Finding a crystal with a chosen density of states near the Fermi level among crystals that contain nitrogen

Our task is to find, among 15 crystals that contain nitrogen, a crystal with a density of states near the Fermi level of 0.430 states/eV per atom, within 0.020 states/eV per atom. Each candidate gets its own rev-vdW-DF2 calculation in Quantum ESPRESSO 7.5. Before these calculations, we relax the crystal structures with a different method, PBEsol.

The table gives the mean atomic mass of each candidate, which we know from the start:

```
candidate  structure  mean atomic mass (u)
Ta2NbN3           Cm                  82.8
HfN        NiAs type                  96.2
Ti4WN5          Immm                  44.5
SrN2          I4/mmm                  38.5
AlGaAsN         P3m1                  46.4
Zr2TiNbN4       Pmmm                  47.4
MgN2          I4/mmm                  17.4
Hf2TiNbN4       Pmmm                  69.2
TiNbMo2N4       Pmmm                  48.6
InFePN          Pmm2                  53.9
ZnN2          I4/mmm                  31.1
AlGaSbN         P3m1                  58.1
Zr2CN           R-3m                  52.1
Ti4VN5          Immm                  31.2
TaNbN2         P-6m2                  75.5
```

Earlier results for crystals that contain nitrogen show that those with a higher mean atomic mass mostly have a lower density of states near the Fermi level. We use that to pick which candidate to try.

We try Ta2NbN3 first and find 0.054 states/eV per atom.

That lands too low. We choose Ti4VN5, which has a lower mean atomic mass of 31.2 u, and get 0.507 states/eV per atom.

The linear estimate from our last two results points to a mean atomic mass of about 40.0 u. We take SrN2, nearest at 38.5 u, and get 0.499 states/eV per atom.

That is too high, so we pick a crystal with a higher mean atomic mass: Zr2TiNbN4, at 47.4 u, which gives 0.397 states/eV per atom.

Fitting a straight line to the last two results, we land at a mean atomic mass of roughly 44.5 u. Among those left, Ti4WN5 is closest with 44.5 u, and it gives 0.441 states/eV per atom.

Here we find it: this is the crystal we are after.